We look for the share of Te replaced by S that gives BiSb3Te4Se2 (Cm) a lattice parameter a of 18.53 Å, within 0.07 Å. Each run is a PBE+D3(BJ) calculation in VASP 6.6.1. Runs were possible at a fixed set of settings only. These were 0, 25, 50, 75 and 100 %.

We start at 75 %. The result is 19.00 Å.

That is too high. One run does not show which way to go, so we try 50 %. It gives 19.69 Å.

A straight line through the last two runs hits the target at about 92 %. The nearest available setting is 100 %. It gives 18.53 Å.

This is close enough to the target of 18.53 Å. The search stops after three runs.